Goal: find the biaxial strain in the (001) plane at which the mean nearest-neighbour distance of Nb2W2Mo (C2/m) reaches 2.6507 Å, within 0.0030 Å. Calculated with PBEsol in SIESTA 5.4.2. We can compute at -3, -2, -1 and 0 % and at no other settings.

Run 1, at 0 %, gives 2.7163 Å. So far the value is too high. We know that stretching a crystal usually moves its atoms apart. That points to −2 %, which gives 2.6735 Å.

By a straight line through the last two points, the target lies at about −3.1 %. The run at −3 %, the closest setting available, gives 2.6523 Å. That is within the tolerance. We stop here.

The runs above, listed in order:

| strain (%) | mean nearest-neighbour distance (Å) |
|---|---|
| 0 | 2.7163 |
| −2 | 2.6735 |
| −3 | 2.6523 |